Screening single layers for a chosen ionisation energy

Which of 8 single layers has an ionisation energy of 5.19 eV, within 0.04 eV? I calculated the ionisation energy with PBE+D3(BJ) in GPAW with local orbitals, one candidate at a time.

Values of the band gap from earlier calculations are available for all candidates. They are listed here.

| candidate | band gap (eV) |
|---|---|
| SnO | 3.059 |
| BiSb3Te4Se2 | 0.782 |
| GaTe | 1.550 |
| Sb2Se3 | 0.855 |
| SnS2 | 1.603 |
| Bi4Sb2Te9 | 0.924 |
| BiSbTe2Se | 0.857 |
| ZnPS3 | 2.295 |

For single layers, earlier results indicate that a larger band gap mostly goes with a higher ionisation energy, and I chose the candidates with this in mind.

1. For the first candidate, BiSb3Te4Se2, the ionisation energy is 4.84 eV.
2. Too low, so I looked for a larger band gap and took Bi4Sb2Te9 (0.924 eV). The result is 4.95 eV.
3. That is too low, so I turned next to a crystal with a larger band gap: GaTe, whose band gap is 1.550 eV. It gives 5.03 eV.
4. The linear estimate from the last two results is a band gap of about 2.802 eV. Among the remaining crystals, SnO with 3.059 eV is nearest, and its result is 5.20 eV.

After four runs, SnO meets the target with 5.20 eV.